We calculate the minimum direct gap of HfSi2SnO8 (I-4m2) with PBE0@PBE in GPAW at several values of the biaxial strain in the (001) plane until it equals 5.67 eV within 0.01 eV. Structures: relaxed with PBEsol before these calculations. Runs can be made at -1.5, -1, -0.5 and 0 % only.

The first run, at -1.5 %, gives 5.73 eV. With the extreme setting the value is too high, which leaves settings on one side only. -0.5 % comes next and gives 5.59 eV. The last two runs, joined by a straight line, point to about -1.07 %. At -1 %, the closest available, the result is 5.66 eV. This is within the tolerance of the target, so the search ends.